This page tracks a search among 13 crystals of three elements. The goal is a bulk modulus of 248 GPa, give or take 9 GPa. Candidates are calculated one by one with PET-OMat-S in UPET. For each candidate, the mean nearest-neighbour distance is known from earlier calculations. The table lists these values.

\begin{tabular}{lrr}
\hline
candidate & structure & mean nearest-neighbour distance (Å) \\
\hline
Hf5SnN8 & F-43m & 2.13 \\
Mg6AgSb & Amm2 & 2.96 \\
Nb3V2N5 & C2/m & 2.12 \\
Ru4Si3Ge & R3 & 2.40 \\
Fe3Co2Pt & Cmmm & 2.49 \\
Co2NiIr & R-3m & 2.52 \\
Ho3YN4 & Pm-3m & 2.44 \\
Ga7Sb4P3 & R3m & 2.50 \\
Hf4NbC5 & I4/mmm & 2.29 \\
Sc3In2N5 & I4/mmm & 2.25 \\
Mg6Te5S & Cm & 2.70 \\
YAlAs2 & P4/mmm & 2.81 \\
Zr2Ti3N5 & Immm & 2.16 \\
\hline
\end{tabular}

Among crystals of three elements, a larger mean nearest-neighbour distance mostly goes with a lower bulk modulus. This comes from earlier results. It helps us pick the next candidate.

The first candidate is Ga7Sb4P3. Its bulk modulus comes out as 53 GPa. The result is below the target. The next candidate should have a smaller mean nearest-neighbour distance. We take Nb3V2N5, whose mean nearest-neighbour distance is 2.12 Å, and get 267 GPa. Drawing a straight line through the last two results gives a mean nearest-neighbour distance of about 2.15 Å. We pick Zr2Ti3N5, whose mean nearest-neighbour distance of 2.16 Å is closest. It gives 254 GPa. This crystal meets the target of 248 GPa within the tolerance. We stop here, after three runs.